The question here is which of 12 crystals of space group P4/mmm has a shear modulus of 118.51 GPa, within 4.00 GPa. The shear modulus was calculated with PET-MAD-S 1.6 in UPET 0.3.1, for one candidate at a time.

Earlier calculations give the volume per atom of every candidate. These values are collected in the table below.

```
candidate  volume per atom (Å³)
VGaPb2O6                  11.71
Lu2SeS                    20.76
ZrAl                      19.21
LaCd2Ru2B                 18.19
TiNbB2                    12.02
Li2ClF                    12.88
TiCuRu2                   13.70
InBiN2                    14.72
CdSnTeSe                  27.66
CaMgS2                    20.59
IrWO6                     13.44
NbCu2Pt                   14.38
```

Among crystals of space group P4/mmm, a larger volume per atom mostly goes with a lower shear modulus, according to earlier results. This guides which candidate to try next.

For the first candidate, TiNbB2, the calculation yields a shear modulus of 128.02 GPa. The value lies above the target. A crystal with a larger volume per atom is therefore next: IrWO6, whose volume per atom is 13.44 Å³. It gives 118.08 GPa. With this result, the crystal is identified after two runs.